## The net spin moment per atom of crystals of two elements: locating a target value

We have 11 crystals of two elements. We look for one with a net spin moment per atom of 0.58 μB, within 0.07 μB. Each candidate is calculated separately with BLYP, using SIESTA. All structures were first relaxed. This was done with PBE. From earlier calculations, each candidate has a known density of states near the Fermi level. The table gives them.

| candidate | structure | DOS within 0.2 eV of the Fermi level (states/eV per atom) |
|---|---|---|
| CrSe | NiAs type | 0.54 |
| Co3Ir2 | Immm | 1.30 |
| Fe5W3 | Im-3m | 1.02 |
| Fe4Ni | R-3m | 0.99 |
| Fe4Pt | R-3m | 0.74 |
| GaRu3 | P6_3/mmc | 1.41 |
| FeCu3 | Fm-3m | 0.56 |
| Fe4Pd | R-3m | 0.92 |
| Ni3Cu | Cmmm | 1.28 |
| Fe3Ge | Cu3Au type | 0.75 |
| Ni3Cu | R-3m | 1.39 |

Earlier results for crystals of two elements show that those with a higher density of states near the Fermi level mostly have a smaller net spin moment per atom. We use this to choose the next candidate.

The search begins with Fe3Ge, which gives 1.62 μB. Too high. We move to a higher density of states near the Fermi level and choose Ni3Cu (Cmmm) (1.28 states/eV per atom). This gives 0.38 μB. This is too low. So we pick a crystal with a lower density of states near the Fermi level: Fe5W3, with 1.02 states/eV per atom. It gives 1.11 μB. After three runs, the search ends without a match for 0.58 μB. The density of states near the Fermi level we need lies between 1.02 states/eV per atom and 1.28 states/eV per atom. This follows from the results and the rule that guided the search. No untried candidate lies in that window. The closest value we found was 0.38 μB, for Ni3Cu (Cmmm).